Candidates: 16 crystals that contain sodium. The elastic constant C11 of each is calculated in turn with PBE in SIESTA 5.4.2 until one reaches 330.7 GPa within 10.0 GPa. For each candidate, formation energy is already available from earlier calculations:

```
candidate             formation energy (eV/atom)
Na4PtO4 (I4/m)                            −1.217
Na2LiAlF6 (Fm-3m)                         −3.238
NaCdP (P6_3mc)                            −0.300
NaLiNb2O4 (P-3m1)                         −2.369
Na2MoSnO6 (R-3)                           −1.795
NaLuO2 (I4_1/amd)                         −2.823
NaLiS (P6_3/mmc)                          −1.221
NaHgP (P4/nmm)                            −0.245
NaInO (half-Heusler)                      −0.699
NaSnP (P6_3mc)                            −0.323
NaGa2Cd (Heusler)                         −0.047
NaHgP (P6_3mc)                            −0.392
Na2TaNbO6 (P4/mmm)                        −2.634
NaLiBrCl (R3m)                            −1.939
NaLiTa2O4 (P-3m1)                         −2.337
NaZnP (P4/nmm)                            −0.444
```

Within crystals that contain sodium, earlier results link a higher formation energy to a lower elastic constant C11 in most cases. The selection relies on this. Candidate 1: NaGa2Cd. Result: 38.4 GPa. The result is below the target, so the next candidate has a lower formation energy: Na2TaNbO6, at −2.634 eV/atom. It gives 324.5 GPa. This crystal meets the target of 330.7 GPa within tolerance. The search ends after two runs.